For 10 crystals that contain lanthanum, a formation energy of −1.5312 eV/atom is sought, within 0.1000 eV/atom. One candidate at a time is calculated, using PBE in CP2K.

For each candidate, mean nearest-neighbour distance has already been calculated. The results are given in the table.

```
candidate                  mean nearest-neighbour distance (Å)
LaLuTl2S4 (C2/m)                                          2.85
LaPt5 (P6/mmm)                                            2.79
LaScO3 (R-3c)                                             2.16
La2PtSnO6 (R-3)                                           2.19
La2Ga2SbAsP2 (Pmm2)                                       2.60
LaSc2S3 (Immm)                                            2.64
LaLuCO (R3m)                                              2.47
CaLa2ZrO6 (P2_1/c)                                        2.19
LaTiO3 (cubic perovskite)                                 2.14
La3YZr4O14 (R-3m)                                         2.16
```

The choice is guided by earlier results for crystals that contain lanthanum. In these, a larger mean nearest-neighbour distance mostly went with a higher formation energy.

A first calculation is made for La2PtSnO6. It gives −1.9432 eV/atom. Too low a value is found. Next comes LaLuCO, whose mean nearest-neighbour distance is larger, at 2.47 Å. The result is −1.5256 eV/atom. This is the crystal that was looked for, and the search ends.